Calculations with CHGNet 0.3.0 in the chgnet package determine which pressure brings the mean nearest-neighbour distance of TaVO5 (Cmmm) to 1.8420 Å, within 0.0010 Å. Only the settings 0, 1.5, 3, 4.5 and 6 GPa are accessible to the calculations.

Run 1 is made at 0 GPa. Result: 1.8497 Å.

3 GPa is chosen next because the value so far is too high and pressure usually brings the atoms closer together. It gives 1.8360 Å.

A straight line through the last two runs reaches the target at about 1.7 GPa. The nearest available setting is 1.5 GPa, which gives 1.8427 Å.

With this result inside the tolerance of the target, the search is complete.